**Reaching a set product of resistivity and mean free path in YIn3 (Cu3Au type) by changing the biaxial strain in the (001) plane**

The question is at which biaxial strain in the (001) plane the product of resistivity and mean free path of YIn3 (Cu3Au type) reaches 11.12 ×10⁻¹⁶ Ω m², within 0.05 ×10⁻¹⁶ Ω m². We answer it with r2SCAN calculations in the unnamed plane-wave code. Any run has to use one of 0, +0.5, +1 and +1.5 %. Settings in between are not available.

The first run, at 0 %, gives 10.92 ×10⁻¹⁶ Ω m². The first run used a setting at the end of the range. Its result was too low. Only settings on one side remain. The next run uses +0.5 %. It gives 11.12 ×10⁻¹⁶ Ω m². That lands within the tolerance around the target 11.12 ×10⁻¹⁶ Ω m², and we stop.